Task: find which of 8 crystals of three elements has a mean nearest-neighbour distance of 2.41 Å within 0.01 Å, calculating the mean nearest-neighbour distance with MACE-MPA-0 in MACE 0.3.16 for one candidate at a time. Already available for all candidates is the mean atomic mass:

\begin{tabular}{lrr}
\hline
candidate & structure & mean atomic mass (u) \\
\hline
AlNiCu & I-4m2 & 49.7 \\
TiNb3O8 & P-43m & 37.9 \\
NaGaSe2 & I-42d & 62.7 \\
AlIr2W & Heusler & 148.8 \\
In2CS & R3m & 68.4 \\
Cu3AuSn4 & C2/m & 107.8 \\
ZrHf5C6 & C2/m & 88.0 \\
GeSnSe4 & Cmmm & 84.5 \\
\hline
\end{tabular}

For crystals of three elements, earlier results link a higher mean atomic mass mostly to a larger mean nearest-neighbour distance. The next candidate is picked accordingly.

Start with TiNb3O8: 2.00 Å.

Too low. Next is Cu3AuSn4, whose mean atomic mass is higher (107.8 u). Result: 2.64 Å.

A linear estimate places the target near a mean atomic mass of 82.7 u. Of the remaining candidates, GeSnSe4 (84.5 u) is closest and yields 2.63 Å.

Too high, hence AlNiCu, with mean atomic mass 49.7 u, which is lower. It gives 2.41 Å.

This is the crystal sought. The search took four runs.